### Finding a target mean nearest-neighbour distance for TiVC2 (R-3m) by varying the shear strain between [1-100] and [0001]

Here we search for the shear strain between [1-100] and [0001] that gives TiVC2 (R-3m) a mean nearest-neighbour distance of 2.100 Å, with a tolerance of 0.002 Å, by running PBE calculations in SIESTA. Runs are available at 0, +1.12, +2.25 and +3.38 % and at no other settings.

We start at 0 % and get 2.111 Å.
The value from the first run, made at the end of the range, is too high. The remaining settings all lie on one side, so +2.25 % comes next. It yields 2.089 Å.
From a linear estimate through the last two runs we get about +1.1 %, so we run at the nearest available setting, +1.12 %. It gives 2.100 Å.
That is within the tolerance, and no further runs are needed.